Candidates from crystals of space group P3m1 for a given minimum optical phonon frequency

Target: a minimum optical phonon frequency of 99.33 cm⁻¹, within 3.00 cm⁻¹, for one of 12 crystals of space group P3m1. Calculations are done one at a time with MACE-MPA-0 in MACE.

Each candidate already has a calculated bulk modulus. These are:

| candidate | bulk modulus (GPa) |
|---|---|
| MgSiN2 | 140.20 |
| CuAgPtIr | 172.71 |
| CoPb2TeSe2 | 46.88 |
| NiIrRu2 | 288.99 |
| Cd3HgTe2S2 | 38.82 |
| CuAgIrRu | 169.19 |
| Ta2Mo2CN3 | 355.15 |
| Ta3NbN4 | 226.77 |
| SrMgCuBi2 | 39.43 |
| Zr2Nb4C3N3 | 297.35 |
| CaZn5O6 | 111.59 |
| ZrTiMoN3 | 240.85 |

Choice of candidate uses a trend from earlier results: among crystals of space group P3m1, those with a higher bulk modulus mostly have a higher minimum optical phonon frequency.

Beginning with CaZn5O6 gives 29.54 cm⁻¹.

The result lies below the target. The next candidate therefore has a higher bulk modulus: NiIrRu2, at 288.99 GPa, which gives 97.59 cm⁻¹.

Close enough to 99.33 cm⁻¹, so this crystal is the answer. Stopped after two runs.